Aim: the biaxial strain in the (0001) plane that brings the maximum zone-centre phonon frequency without LO shift of Ga4Te2SeS (P3m1) to 317 cm⁻¹, within 1 cm⁻¹. Method: PBE+D3(BJ) in GPAW. The set of settings I can compute is fixed to -2.4, -1.2, 0, +1.2 and +2.4 %, and no other setting can be checked.

I start at 0 %. The result is 300 cm⁻¹. The value is below the target, and one run does not show the direction. A second run at -1.2 % gives 308 cm⁻¹. Drawing a straight line through the last two runs puts the target at roughly -2.5 %. I take -2.4 %, the nearest available, and get 317 cm⁻¹. This is close enough to 317 cm⁻¹, so no further run is needed.

All runs described so far are summarized below in the order in which I carried them out.

| strain (%) | max. phonon at Γ, no LO shift (cm⁻¹) |
|---|---|
| 0 | 300 |
| -1.2 | 308 |
| -2.4 | 317 |